To find which of 10 crystals of space group R-3m that contain vanadium has a density of states near the Fermi level of 1.796 states/eV per atom within 0.030 states/eV per atom, we run LDA calculations in FLEUR MaX-R8.1, one candidate at a time. We used crystal structures relaxed earlier with PBEsol.

The candidates and their known mean atomic mass are as follows.

```
candidate  mean atomic mass (u)
TaV                         116
Ti2VMn4W                     69
NaVS2                        35
Nb4VC5                       48
VMn4Cr2W                     70
Zr2VMn4W                     80
Zr2Ti2VN5                    40
HfVO4                        49
Hf2VMn4W                    101
Nb2V2WC5                     53
```

For crystals of space group R-3m that contain vanadium, a higher mean atomic mass has mostly gone along with a higher density of states near the Fermi level in earlier results. That trend guides which candidate to try.

1. We begin with Zr2Ti2VN5, whose density of states near the Fermi level comes out as 0.471 states/eV per atom.
2. Too low, so a higher mean atomic mass is called for. The next choice is Hf2VMn4W, at 101 u, and it yields 0.652 states/eV per atom.
3. The last result is too low, which points to a crystal with a higher mean atomic mass. For TaV, with 116 u, we get 1.803 states/eV per atom.

That settles it: this is the crystal the search set out to find.